## Finding the pressure that gives SiGe (P3m1) the minimum direct gap we want

For SiGe (P3m1), we look for the pressure that brings the minimum direct gap to 1.270 eV, within 0.008 eV. Each run uses HSE06 in VASP 6.6.1. We don't relax the structures in these runs. That step uses PBE, a different method, and happens first. Here the calculations cover 0, 1, 2, 3 and 4 GPa and no other settings.

At 0 GPa, our first calculation gives 1.119 eV.

Starting at an end of the range, we get a value that is too low. That leaves one direction to search in. 2 GPa comes next and gives 1.201 eV.

The linear estimate from the last two runs puts the target at about 3.7 GPa. So we go to 4 GPa, the nearest setting we have, which gives 1.274 eV.

That is within the tolerance, so we stop here after three runs.